### A survey of films with (001) faces for a target ionisation energy

Among 12 films with (001) faces, we seek one whose ionisation energy is 5.0 eV within 0.1 eV, calculating candidates one by one with PBE in GPAW. Structural relaxation had been carried out in advance with PBEsol. Earlier calculations give the band gap of each candidate, as listed in the table below.

```
candidate	crystal structure	film	band gap (eV)
Ta2NbN5(001)	–	10 Å, Nb at the surface	1.220
Ta3In3Te4O8(001)	–	8 Å, Te at the surface	0.187
SnS2(001)	Fd-3m	10.3 Å	0.934
Si(001)	diamond	9.5 Å, H-capped	1.360
CsCNO(001)	Pnma	11.2 Å	4.436
AlHO2(001)	Pa-3	7.1 Å	4.094
Li4NF(001)	I4_1/a	9.8 Å	0.950
MgNb2O5(001)	Cmcm	4.9 Å	1.194
ZnO(001)	rock salt	6.4 Å	0.777
GaN(001)	rock salt	12.7 Å	0.266
NaSi2(001)	P4_132	6.4 Å	0.213
RbSO2F(001)	P2_1/m	13.6 Å	4.085
```

The choice is guided by earlier results for films with (001) faces, in which the ionisation energy is mostly higher where the band gap is larger.

For NaSi2(001), the first crystal calculated, the ionisation energy is 4.1 eV.

The next candidate, Si(001), has a larger band gap, namely 1.360 eV, since the last result was too low. Its value is 5.0 eV.

As the value lies within the tolerance of the target, this crystal is the one sought, found after two runs.